The aim is to find, among 13 films that contain gallium, one with an ionisation energy of 5.950 eV to within 0.100 eV. Each candidate is calculated in turn with PBEsol in Quantum ESPRESSO 7.5.

Earlier calculations already provide the band gap for every candidate, listed here.

| candidate | crystal structure | film | band gap (eV) |
|---|---|---|---|
| Ga4CdAs4S(11-20) | R3m | 8.0 Å | 1.21 |
| AlGaInN3(001) | P2_1 | 4.9 Å | 1.31 |
| Sr3GaN3(0001) | P6_3/m | 10.7 Å | 0.71 |
| GaInAsN(11-20) | P3m1 | 3.7 Å | 1.76 |
| Al2Ga2SiO8(001) | C2/m | 7.4 Å | 1.69 |
| Ga4InSb5(11-20) | R3m | 8.8 Å | 0.54 |
| AlGa3In2N6(10-10) | P31m | 9.9 Å | 1.22 |
| Y2AlGaN4(010) | Cm | 5.2 Å | 1.19 |
| AlGaO3(11-20) | R3c | 4.9 Å | 2.08 |
| AlGaInP3(11-20) | P3m1 | 5.9 Å | 0.51 |
| Al2GaN3(010) | – | 14 Å, Al at the surface | 2.29 |
| LiGaO2(100) | Pna2_1 | 8.1 Å | 2.02 |
| GaTlSe2(100) | I4/mcm | 11.9 Å | 0.60 |

The choice is guided by earlier results for films that contain gallium: where the band gap is larger, the ionisation energy is mostly higher as well.

1. The calculation for AlGa3In2N6(10-10), the first candidate, yields an ionisation energy of 5.461 eV.
2. The result falls short of the target. We move to a larger band gap and take Al2Ga2SiO8(001) (1.69 eV), which yields 6.676 eV.
3. A linear estimate from the last two results gives a band gap of about 1.41 eV. The closest remaining candidate is AlGaInN3(001), at 1.31 eV, which yields 5.889 eV.

This is within the tolerance, so this crystal is the one sought.